# Matching a wanted mean nearest-neighbour distance among crystals of three elements

This search runs through 10 crystals of three elements, one LDA calculation in SIESTA 5.4.2 at a time, until a mean nearest-neighbour distance of 2.5283 Å, within 0.0300 Å, turns up. Below, each candidate appears with its known mean atomic mass.

| candidate | structure | mean atomic mass (u) |
|---|---|---|
| Pd2SeO | Fmmm | 77.0 |
| NaSbN2 | R-3m | 43.2 |
| CdPbTe2 | P-6m2 | 143.7 |
| SnPb2S3 | I4/mmm | 104.9 |
| HfTi2O6 | I4/mmm | 41.1 |
| SrCu2Si2 | I4/mmm | 54.2 |
| HfTiO4 | P-4m2 | 48.4 |
| MgPbSe2 | P-6m2 | 97.4 |
| FeNi2Pd | R3m | 69.9 |
| TiSnSe4 | Cmmm | 80.4 |

Earlier data on crystals of three elements suggest that the mean atomic mass and the mean nearest-neighbour distance rise together: a higher mean atomic mass mostly comes with a larger mean nearest-neighbour distance. The choice of candidates follows this. For Pd2SeO, the first candidate, the calculation returns 2.1806 Å. That is too low, so we pick a crystal with a higher mean atomic mass: SnPb2S3, with 104.9 u. It gives 2.8859 Å. On a straight line, the target sits at a mean atomic mass around 90.8 u. We pick MgPbSe2, whose mean atomic mass of 97.4 u comes closest, and obtain 2.6451 Å. That is too high, so we pick a crystal with a lower mean atomic mass: TiSnSe4, with 80.4 u. It gives 2.5350 Å. That matches the target of 2.5283 Å, and the search ends after four runs.